Which of 15 crystals of space group Pmm2 that contain niobium has a density of states near the Fermi level of 1.00 states/eV per atom, within 0.03 states/eV per atom? We calculate the density of states near the Fermi level for one candidate at a time with PBE in CP2K. The following table summarises what earlier calculations tell us about the mean nearest-neighbour distance of each candidate.

| candidate | mean nearest-neighbour distance (Å) |
|---|---|
| Nb3Al3Ru2 | 2.675 |
| Ti2NbVSi4 | 2.568 |
| ScHf2Nb | 3.061 |
| HfNbSiGe | 2.662 |
| TaNbSiGe | 2.672 |
| ZrTiNb2Si4 | 2.618 |
| TaNbWMoN4 | 2.196 |
| YHf2Nb | 3.085 |
| NbWSiGe | 2.574 |
| ZrNbSiGe | 2.681 |
| Ta3NbN4 | 2.221 |
| ZrHfNb2N4 | 2.227 |
| TiNbSiGe | 2.619 |
| NbAgIrMo | 2.813 |
| HfNb2MoN4 | 2.204 |

For crystals of space group Pmm2 that contain niobium, earlier results suggest that the density of states near the Fermi level is mostly higher where the mean nearest-neighbour distance is larger. We let this guide the search.

Our first choice is ScHf2Nb. Its density of states near the Fermi level is 0.94 states/eV per atom. To bring the result up, we choose YHf2Nb, whose mean nearest-neighbour distance is larger at 3.085 Å. The calculation gives 1.01 states/eV per atom. So this is the crystal in question, and no further candidates need to be checked.